At what pressure does Hf3Ti3N4 (R32) have a lattice parameter a of 5.26 Å, within 0.01 Å? This is determined by calculation, using PBEsol in VASP. The settings that can be calculated are 0, 4, 8 and 16 GPa. Values in between cannot be run.

Starting at 0 GPa, the value obtained is 5.35 Å. The value so far is too high. Since pressure usually shortens the lattice parameters, the next setting is 4 GPa, on the side this indicates. It gives 5.32 Å. The step helped but did not go far enough. The next run, at 8 GPa, gives 5.29 Å. Still short of the target, though moving towards it. At 16 GPa, further on, the result is 5.24 Å. No setting meets the tolerance. The target of 5.26 Å lies between the results for 8 GPa and 16 GPa, which are neighbouring settings, but neither is close enough. The nearer is 16 GPa, at 5.24 Å. A straight line between the two results reaches the target at about 12.8 GPa.